In search of the right pressure: the band gap of TaNb2VO10 (Cm)

At which pressure does the band gap of TaNb2VO10 (Cm) reach 1.48 eV, within 0.02 eV? Calculations with PBEsol in GPAW are used to answer this question. Calculations are available only at the following settings: 0, 2.5, 5 and 10 GPa.

At 0 GPa, the starting point, the calculation returns 1.06 eV. Since the first run already used an extreme setting and its result came out too low, there was no choice about the direction of the next step. That step was 5 GPa, with a result of 1.24 eV.

The two latest results, joined by a straight line, suggest about 11.7 GPa. At 10 GPa, the closest available value, the calculation gives 1.48 eV. With this result inside the tolerance, the search is complete after three runs.

The runs described above are gathered here in a single table, arranged in the order of their execution.

| pressure (GPa) | band gap (eV) |
|---|---|
| 0 | 1.06 |
| 5 | 1.24 |
| 10 | 1.48 |